A formation energy of -0.5362 eV/atom, within 0.0900 eV/atom, was sought among 14 crystals that contain tungsten by calculating one candidate at a time with PBE in CP2K.

The mean nearest-neighbour distance of each candidate, as known from earlier calculations, is listed in the following table.

```
candidate,structure,mean nearest-neighbour distance (Å)
W2MoN3,P-6m2,2.164
TiW3,Cmmm,2.740
Ti2W2Si3Ge,Pm,2.583
WGe2SnO8,P2/m,1.944
TiNbCo9W,P4mm,2.522
HfWO5,Pm,1.889
AlInCu2W4O16,C2,1.886
NbWO4,Cmmm,1.997
WC,WC type,2.202
NbWO4,Pmn2_1,1.987
NbVW2Si4Ge4,Pmma,2.633
HfNbWC3,P3m1,2.221
TaW2Mo,P2/m,2.756
WMo3,P2/m,2.734
```

Among crystals that contain tungsten, a larger mean nearest-neighbour distance has been found in earlier results to go mostly with a higher formation energy, and the choice of candidates was guided accordingly.

The search was begun with NbWO4 (Cmmm), for which -2.1647 eV/atom was obtained.

A crystal with a larger mean nearest-neighbour distance was needed after this low value, and Ti2W2Si3Ge, at 2.583 Å, was calculated, giving -0.2122 eV/atom.

Drawing a straight line through the last two results gives a mean nearest-neighbour distance of about 2.486 Å. Calculation of TiNbCo9W, the nearest remaining candidate at 2.522 Å, yielded -0.1252 eV/atom.

The result for TiNbCo9W moved away from the target, contrary to the rule of thumb, so the mean nearest-neighbour distance does not alone determine the outcome. The search was continued. As the value exceeded the target, HfNbWC3, whose mean nearest-neighbour distance is smaller at 2.221 Å, was calculated next and gave -0.5525 eV/atom.

This crystal is thus the one that was looked for, and no further candidates were calculated.